We want to find, among 11 crystals of space group I4_1/amd, a crystal with a formation energy of −1.3912 eV/atom, allowing 0.1000 eV/atom either way. The formation energy is calculated one candidate after another with HSE06 in VASP 6.6.1. For each candidate, the volume per atom has been calculated before, and we gather these values in the table below.

| candidate | volume per atom (Å³) |
|---|---|
| ZrSiO4 | 10.89 |
| HfSiO4 | 10.66 |
| HfSiSe4 | 24.28 |
| ZrSiS4 | 21.04 |
| BaLi2O2 | 15.73 |
| HfGeO4 | 11.47 |
| ZrSiSe4 | 24.72 |
| ZrO2 | 14.26 |
| HfZnN2 | 11.26 |
| BaCu2O2 | 16.68 |
| MgHfN2 | 11.02 |

For crystals of space group I4_1/amd, earlier results indicate that volume per atom and formation energy mostly rise together: those with a larger volume per atom tend to have a higher formation energy. We let this steer the search.

First we calculate HfGeO4 and obtain a formation energy of −2.7574 eV/atom. We are below the target and therefore move to a larger volume per atom. For BaCu2O2, at 16.68 Å³, we find −1.4579 eV/atom. We have therefore found the crystal we were looking for, after two runs in total.